Finding the right strain along [100] under uniaxial stress for a chosen transverse strain in H4C9N2O (C2/m)

For H4C9N2O (C2/m), the aim is a transverse strain of 0.42 %, within 0.08 %. The question is what strain along [100] under uniaxial stress gets there, and r2SCAN+D3(BJ) calculations in the unnamed code answer it. Runs are possible at -2, -1, +1 and +2 %, and at no other settings.

Starting at −2 %, the calculation gives 0.86 %.

The result so far is too high, and physics points the way: a crystal that is stretched in one direction usually shrinks across it. Moving accordingly to −1 % gives 0.43 %.

That is within the tolerance, so the search ends after two runs.